Calculations with r2SCAN, run in GPAW, are used to find the biaxial strain in the (001) plane at which YNiSb (half-Heusler) has a mean nearest-neighbour distance of 2.752 Å to within 0.002 Å. No settings other than -1.6, -0.8, 0, +0.8 and +1.6 % are available for calculation.

The first run, at -0.8 %, gives 2.728 Å. The value so far is too low. Since stretching a crystal usually moves its atoms apart, the next setting is 0 %, which gives 2.739 Å. The straight line through the two most recent runs meets the target at about +0.95 %. At +0.8 %, the nearest setting, the result is 2.751 Å. The result is close enough to the target, and no further runs are needed.

Table of runs, in order of execution:

<table>
<tr><th>strain (%)</th><th>mean nearest-neighbour distance (Å)</th></tr>
<tr><td>-0.8</td><td>2.728</td></tr>
<tr><td>0</td><td>2.739</td></tr>
<tr><td>0.8</td><td>2.751</td></tr>
</table>